Target: a volume per atom of 19.53 Å³ for NbVAs2Cl2 (P2/m), within 0.04 Å³. Setting varied: biaxial strain in the (010) plane. Each run is calculated with PBEsol in the unnamed code. The workflow accepts 0, +1, +2 and +3 % as settings and no others.

At +3 %, the first run yields 19.81 Å³. The result is too high, and because stretching a crystal usually gives it more volume, the search moves to +1 %. This run gives 19.26 Å³. A straight line through the last two runs reaches the target at about +2.0 %. The nearest available setting is +2 %, which gives 19.53 Å³. This value is close enough to the target, and the search stops here.